At what strain along [001] under uniaxial stress does the maximum zone-centre phonon frequency without LO shift of TiAlRu2 (P4/mmm) come to 336 cm⁻¹, within 2 cm⁻¹? This is settled by calculations with VASP 6.6.1 using PBEsol. Calculations are available only at 0, +1, +2 and +3 %, so the answer has to be drawn from these settings.

At 0 %, the initial calculation yields 367 cm⁻¹. A value that is too high at the very end of the range leaves only the settings on one side to be tried, and the search accordingly moved to +2 %, where the result was 345 cm⁻¹. Drawing a straight line through the last two points suggests roughly +2.8 %, so the run is made at the nearest setting, +3 %, which yields 335 cm⁻¹. This lies within the tolerance, and the search ended there.